The task is to find the share of Sn replaced by Ti at which the lattice parameter c of SnO2 (I4_1/amd) reaches 10.409 Å, within 0.040 Å. We answer this with MACE-MPA-0 calculations in MACE. In this workflow the setting can take the values 0, 25, 50, 75 and 100 % and nothing in between.

Our first setting is 25 %. The result is 10.308 Å. The result lies below the target. A second run at 75 % is needed to find the direction, and it gives 9.981 Å. A straight line through the last two runs reaches the target at about 10 %. The nearest setting available is 0 %, which gives 10.419 Å. With that, the target is reached within the tolerance and the workflow stops.